### Which of the crystals that contain tantalum has the density we are after?

Using PBE in VASP, we look for a crystal with a density of 6.33 g/cm³, within 0.50 g/cm³, among 11 crystals that contain tantalum. The candidates are calculated one by one. The table below lists the mean atomic mass of each candidate, which is already known.

```json
[
  {"candidate": "Ta2Ir", "structure": "I4/mcm", "mean atomic mass (u)": 184.7},
  {"candidate": "Ti2TaNbSi8", "structure": "Pmm2", "mean atomic mass (u)": 49.5},
  {"candidate": "Ta3VCr2C6", "structure": "P3", "mean atomic mass (u)": 64.2},
  {"candidate": "K2TaCl2F4", "structure": "P4/mmm", "mean atomic mass (u)": 45.1},
  {"candidate": "Ta2MoCN2", "structure": "Amm2", "mean atomic mass (u)": 83.0},
  {"candidate": "TaReMo2P4", "structure": "Pmm2", "mean atomic mass (u)": 85.4},
  {"candidate": "Ta2V2C3N", "structure": "Fmm2", "mean atomic mass (u)": 64.2},
  {"candidate": "Ta3AgW4", "structure": "Pm", "mean atomic mass (u)": 173.3},
  {"candidate": "TiTaPd2Si4", "structure": "Pm", "mean atomic mass (u)": 69.2},
  {"candidate": "Ta2SiGe2PbC2", "structure": "P2", "mean atomic mass (u)": 95.8},
  {"candidate": "Sc2TaNbO8", "structure": "P1", "mean atomic mass (u)": 41.0}
]
```

Among crystals that contain tantalum, earlier results show the density mostly rising with the mean atomic mass: a higher mean atomic mass usually means a higher density. This guides the search.

First we calculate Ta2Ir and obtain 17.41 g/cm³. We need a lower result, which points to a lower mean atomic mass. Ta3VCr2C6, with 64.2 u, gives 9.86 g/cm³. The result is above the target. We therefore pick a crystal with a lower mean atomic mass, Sc2TaNbO8 (41.0 u), and get 6.04 g/cm³. That meets the target of 6.33 g/cm³ within the tolerance, so this is the crystal we wanted.